Finding the strain along [1-100] under uniaxial stress at which ZrSn3Se8 (P-3m1) reaches a target volume per atom

The question is at what strain along [1-100] under uniaxial stress the volume per atom of ZrSn3Se8 (P-3m1) equals 25.594 Å³, give or take 0.020 Å³. Each run is a PBE+D3(BJ) calculation in VASP. The choice is limited to -1.5, 0, +1.5 and +3 %. Settings in between can't be run.

A first run at 0 % comes out at 25.347 Å³. We are too low at the moment. Since stretching a crystal usually gives it more volume, +3 % is the sensible next step. It comes out at 25.585 Å³. That is within the tolerance, so the search stops here.